We want to find the biaxial strain in the (10-10) plane at which Al2O3 (R-3c) has a minimum direct gap of 6.02 eV, give or take 0.02 eV. To get there we run PBE calculations in SIESTA 5.4.2. The geometry of each crystal comes from an earlier relaxation with PBEsol. The list of possible settings is short: 0, +0.5, +1 and +1.5 %. Nothing outside that list can be run.

The first run is at 0 %, and it gives 6.13 eV. Starting at the edge of the available settings gave a value above what we want. Nothing lies past that edge, so the search can only continue inward, with +1 %. That run gives 5.90 eV. Putting a straight line through the last two results puts the target at roughly +0.48 %. The closest setting is +0.5 %, and there we get 6.02 eV. That is within the tolerance, and the search stops after three runs.